Sought is the strain along [001] under uniaxial stress at which TiVSi4 (Amm2) has a uniaxial stress of 4.23 GPa (within 0.50 GPa). Calculations with PBE in GPAW 26.7.0 are used for this. Runs can be performed at the following settings only: -3, -1.5, +1.5 and +3 %.

A starting run at −3 % yields −4.97 GPa.

It is known that more stretching needs more tensile stress. With the current value too low, the search was therefore moved to −1.5 %, which gave −2.28 GPa.

The last two runs are joined by a straight line, which meets the target at about +2.1 %. The nearest setting, +1.5 %, gives 2.09 GPa.

Linear estimation from the last two runs points to about +3.0 %, so +3 % is used as the nearest setting. This yields 4.12 GPa.

The target of 4.23 GPa is reached within the tolerance. No further settings were tried.